### Search over share of Se replaced by Te for a target volume per atom of InCuSeS (P1)

The aim is a volume per atom of 23.822 Å³ for InCuSeS (P1), within 0.100 Å³, and the share of Se replaced by Te needed for it is determined by calculation (HSE06, the unnamed code). For this question, results can be obtained at 0, 25, 50, 75 and 100 % only.

A first run was made at 100 %, giving 25.729 Å³. The first run was made at an end of the available range, and the value obtained was too high. Only settings on one side therefore remain, and 75 % is used next. A value of 25.098 Å³ is obtained. According to a straight line through the last two points, the target lies at about 24 %. A run at the nearest setting, 25 %, yielded 23.823 Å³. The search was completed after three runs: 25 % gives 23.823 Å³, which meets the target.

For reference, the runs are tabulated below in the sequence in which they were performed.

| share replaced (%) | volume per atom (Å³) |
|---|---|
| 100 | 25.729 |
| 75 | 25.098 |
| 25 | 23.823 |